Strain along [0001] under uniaxial stress as a control on the volume per atom of Ta3SiB2 (P-3m1)

At which strain along [0001] under uniaxial stress does the volume per atom of Ta3SiB2 (P-3m1) reach 13.340 Å³, within 0.005 Å³? I answer this question with calculations using LDA in VASP 6.6.1. Calculations are available only at the following settings: 0, +0.8, +1.6 and +2.4 %.

I started the search at +1.6 %, where the value comes out as 13.308 Å³.

The search has so far produced a value that is too low. As stretching a crystal usually gives it more volume, the setting to try next is +2.4 %. Its result is 13.338 Å³.

I thus arrive at +2.4 %, where the value of 13.338 Å³ satisfies the target of 13.340 Å³.